Identifying a crystal with a required substitution energy among bismuth-doped crystals

We sought, among 13 bismuth-doped crystals, a crystal with a substitution energy of 5.9 eV, within 0.2 eV. The substitution energy was calculated for one candidate at a time with PBEsol in VASP.

Each candidate's distance to the site's neighbours is already known from earlier calculations, and the values are tabulated as follows.

| candidate | crystal structure | defect | mean distance to neighbours (Å) |
|---|---|---|---|
| Si3Sn3N8 | P-6 | Bi-doped, cell of 28 atoms | 2.164 |
| PtS | P4_2/mmc | Bi-doped, cell of 32 atoms | 2.669 |
| ZnCd5Se6 | R3 | Bi-doped, cell of 24 atoms | 2.901 |
| MgSc2Se4 | I4_1/amd | Bi-doped, cell of 28 atoms | 2.753 |
| InAgSeS | R3m | Bi-doped, cell of 28 atoms | 2.921 |
| Zr3Tl | Pm-3n | Bi-doped, cell of 32 atoms | 3.133 |
| Zn6Be2TeSeS6 | Pm | Bi-doped, cell of 32 atoms | 2.573 |
| Cu3SbSe4 | I-42m | Bi-doped, cell of 32 atoms | 2.739 |
| Mg2HgSeS2 | P3m1 | Bi-doped, cell of 24 atoms | 2.784 |
| ZrN | NiAs type | Bi-doped, cell of 36 atoms | 2.454 |
| CdHg5Te6 | P1 | Bi-doped, cell of 24 atoms | 3.102 |
| SnGeSiC | R3m | Bi-doped, cell of 28 atoms | 2.464 |
| WSiGe | I4mm | Bi-doped, cell of 27 atoms | 2.776 |

For bismuth-doped crystals, earlier calculations indicate that the substitution energy is mostly lower where the distance to the site's neighbours is larger. This relation informed the order in which candidates were examined.

We began with Bi-doped WSiGe, obtaining a substitution energy of 3.1 eV.

Since the result is too low, a candidate with a smaller distance to the site's neighbours was selected, namely Bi-doped SnGeSiC (2.464 Å), which gives 1.5 eV.

For Bi-doped SnGeSiC, the value departs from the target instead of approaching it. The distance to the site's neighbours alone therefore does not account for the trend. Being below the target, this result points to a smaller distance to the site's neighbours. Bi-doped Si3Sn3N8, with 2.164 Å, was therefore calculated next and gives 5.9 eV.

Its value matches the target of 5.9 eV within the tolerance, so this is the crystal being looked for.